The task is to find, among 11 sheets that contain tellurium, one with an interlayer binding energy of 0.2917 J/m², within 0.0070 J/m². Candidates are calculated one after another with LDA in CP2K.

Earlier calculations provide the layer spacing of all candidates, listed here.

| candidate | form | layer spacing (Å) |
|---|---|---|
| VTe2 | parallel, Te over a hollow | 6.66 |
| MoTeSe | turned 180°, Te over Se | 7.33 |
| GaInTe2 | parallel, Te over a hollow | 8.51 |
| TiTeSe | parallel, Se over Se | 6.27 |
| Sc2GeTe2Se2 | turned 180°, Se over Se | 13.63 |
| GeBi2Te4 | parallel, Te over Te | 14.91 |
| Bi2Te3 | turned 180°, Te over Te | 11.31 |
| InTe | parallel, Te over In | 8.68 |
| MoTe2 | turned 180°, Te over a hollow | 7.13 |
| TiTe2 | turned 180°, Te over a deeper Te | 6.68 |
| BiSbTeSe2 | turned 180°, Se over Se | 10.65 |

Among sheets that contain tellurium, a larger layer spacing has mostly gone with a lower interlayer binding energy in earlier results. This guides which candidate to try next.

We start with Bi2Te3, which gives 0.1041 J/m².

This is too low, so we move to a crystal with a smaller layer spacing: VTe2, with 6.66 Å. It gives 0.2901 J/m².

The target is met by VTe2, at 0.2901 J/m².